For ZrNi (Cmcm), the biaxial strain in the (001) plane required for a mean nearest-neighbour distance of 2.624 Å within 0.001 Å is located by successive PET-OMAD-S runs in UPET. Calculations are available only at the following settings: -2.4, -1.6, -0.8 and 0 %.

The first setting, 0 %, yields 2.617 Å. With the first result, obtained at the end of the range, lying below the target, the remaining candidates all lie on one side. −1.6 % follows and yields 2.631 Å. The linear estimate is −0.80 %. The nearest setting, −0.8 %, is calculated next and gives 2.624 Å. This agrees with the target within the tolerance. The search ends after three runs.